# Band gap of crystals that contain hafnium: search for a set value

Target: a band gap of 0.707 eV within 0.100 eV. Candidates: 10 crystals that contain hafnium. Calculations: r2SCAN, the unnamed code, one at a time. For each candidate, the mean nearest-neighbour distance is already available from earlier calculations:

| candidate | mean nearest-neighbour distance (Å) |
|---|---|
| Hf3Ni2Si3 (Cmcm) | 2.4430 |
| HfTi3N2 (Amm2) | 2.1019 |
| MgHfO3 (R-3) | 2.0328 |
| HfTi3N4 (P-6m2) | 2.1500 |
| Hf3Ge3N8 (Cc) | 1.8901 |
| Hf2TiTaN2 (Amm2) | 2.1323 |
| Hf2N2O (C2/m) | 2.1212 |
| ZrHfS4 (I-4m2) | 2.5274 |
| Hf4AlN3 (P6_3/mmc) | 2.3258 |
| HfSi4C5 (P3m1) | 1.9114 |

Among crystals that contain hafnium, a larger mean nearest-neighbour distance has mostly gone with a smaller band gap in earlier results. The choice of candidate follows this trend. Starting with HfSi4C5, the band gap comes out as 1.355 eV. Above the target, so the choice moves to a larger mean nearest-neighbour distance. MgHfO3 (2.0328 Å) gives 5.621 eV. The result for MgHfO3 moved away from the target, against the rule of thumb. So mean nearest-neighbour distance is not all that counts. The search continues. Since the last result is too high, the next candidate has a larger mean nearest-neighbour distance: ZrHfS4, at 2.5274 Å, giving 0.753 eV. This crystal is the one sought, and the search ends.